Finding the share of Si replaced by Cr at which WSi2 (I4/mmm) reaches a target lattice parameter c

At which share of Si replaced by Cr does the lattice parameter c of WSi2 (I4/mmm) come to 7.839 Å, within 0.010 Å? This was determined from PBEsol calculations in the unnamed code. Only the settings 0, 5.56, 10 and 25 % are accessible in the present set of runs.

At 10 %, the initial calculation yields 7.897 Å. This is too high. Since one run does not show which direction to take, a second run was made at 0 %, giving 7.817 Å. The runs at 0 % and 10 % bracket the target. An intermediate run at 5.56 % gives 7.868 Å. The search ended without a match. Although the target of 7.839 Å falls between the results for 0 % and 5.56 %, which are adjacent settings, both lie outside the tolerance. Of the two, 0 % comes closest (7.817 Å). A straight line between them reaches the target at roughly 2.4 %.